### Biaxial strain in the (001) plane as a route to a target product of resistivity and mean free path in TiSi2 (Fddd)

To find the biaxial strain in the (001) plane that brings the product of resistivity and mean free path of TiSi2 (Fddd) to 12.021 ×10⁻¹⁶ Ω m² within 0.050 ×10⁻¹⁶ Ω m², runs with PBEsol in VASP are made at several settings. Runs could be performed at -2, -1, 0, +1 and +2 % and at no other settings.

A first calculation at -2 % gives 11.839 ×10⁻¹⁶ Ω m².
With the first run placed at the extreme end of the range and its result too low, the search could only move in one direction. -1 % was therefore tried next, giving 12.028 ×10⁻¹⁶ Ω m².
The result falls within the tolerance, which concluded the search.
Between the runs, interpolation gives about -1.04 % as the point where 12.021 ×10⁻¹⁶ Ω m² is reached exactly.